The question is which strain along [010] under uniaxial stress brings the volume per atom of ZrHf2NbN4 (Cmmm) to 11.57 Å³, within 0.02 Å³. Calculations with PBE in CP2K answer it. Runs are possible only at -2.4, -1.2, 0, +1.2 and +2.4 %.

First setting: 0 %. Result: 11.47 Å³.

So far the result is too low. Since stretching a crystal usually gives it more volume, the next setting is +1.2 %. It gave 11.57 Å³. The result lies within the tolerance. No further runs are needed.